This study searches among 11 crystals of space group F-43m for one with an effective electron mass of 0.50 mₑ, to within 0.02 mₑ, calculating candidates one by one with PBEsol in GPAW 26.7.0. Before these calculations, all structures were relaxed with PBE. The band gap of each candidate is already known from earlier calculations and is listed in the table below.

| candidate | band gap (eV) |
|---|---|
| MgZnGa4O8 | 2.580 |
| MgGa4CdO8 | 2.068 |
| MgSc4ZnO8 | 3.455 |
| BaCaYPO6 | 4.255 |
| BaCaYTaO6 | 3.301 |
| KNaNbSbO6 | 2.233 |
| SiCO4 | 5.848 |
| BaSrHfTiO6 | 2.392 |
| ZrSiO4 | 4.999 |
| ZnSO4 | 4.271 |
| MgZnIn4O8 | 1.387 |

Earlier results for crystals of space group F-43m show that those with a larger band gap mostly have a larger effective electron mass. This trend guides the choice of the next candidate. For ZrSiO4, the first candidate, the result is 0.67 mₑ. The result lies above the target, so the next choice is ZnSO4, with a smaller band gap of 4.271 eV. This gives 0.51 mₑ. This crystal meets the requirement, and the search is complete after two runs.